Crystals of space group P-3m1 with a specified density

Which of the 10 crystals of space group P-3m1 has a density of 7.1 g/cm³, to within 0.2 g/cm³? Calculations with PBE in VASP 6.6.1 answer this, taking one candidate at a time.

The following table gives the known mean atomic mass of all candidates.

```
candidate	mean atomic mass (u)
Si3Ge2	45.9
Na2ZrO2	33.8
Ge2SnSe3	83.5
Na3B2	18.1
KNb2W2	118.5
Pt2Se3	125.4
Hf7S	160.2
SiSb	74.9
Hf2SiOF2	73.2
TiHg3Sb2	148.9
```

The choice is guided by earlier results for crystals of space group P-3m1, in which a higher mean atomic mass was mostly accompanied by a higher density. The first run, on Ge2SnSe3, yields 5.7 g/cm³. The result falls short of the target. The next candidate has a higher mean atomic mass: KNb2W2 (118.5 u), giving 7.0 g/cm³. With this result the crystal matches the target of 7.1 g/cm³ within the tolerance, and the search stops.